**Target density in crystals that contain oxygen**

The task is to find, among 9 crystals that contain oxygen, one with a density of 4.8 g/cm³, within 0.1 g/cm³. Candidates are calculated one by one with revPBE in VASP.

The following table gives the mean atomic mass, known in advance, for all candidates:

| candidate | structure | mean atomic mass (u) |
|---|---|---|
| BPO4 | I-4 | 18 |
| RhO2 | fluorite | 45 |
| BaO2 | I4/mmm | 56 |
| ZnO | wurtzite | 41 |
| SrO | rock salt | 52 |
| ZrO2 | P2_1/c | 41 |
| FeO | rock salt | 36 |
| TiO2 | P4_2/mnm | 27 |
| SiO2 | P4_12_12 | 20 |

Among crystals that contain oxygen, those with a higher mean atomic mass mostly have a higher density. We use this trend to choose the next candidate.

1. First comes BaO2. The calculated density is 5.2 g/cm³.
2. Since the result is too high, the next choice is SrO, with a lower mean atomic mass of 52 u. The calculation gives 4.8 g/cm³.

Its result lies within the tolerance of the target value, 4.8 g/cm³. This crystal is the one sought.